The share of Se replaced by Te is varied until the lattice parameter a of Ga2SeS (single layer), calculated with r2SCAN in VASP, lies within 0.0090 Å of 3.7448 Å. The choice is limited to 0, 25, 50, 75 and 100 %, since runs are possible only there.

Starting at 50 %, the value is 3.7632 Å. Too high, but a single run gives no direction. A second run at 25 % gives 3.7190 Å. No setting meets the target of 3.7448 Å. It lies between the results for 25 % and 50 %, and the closer of these is 50 % with 3.7632 Å. Linear interpolation places the target near 40 %.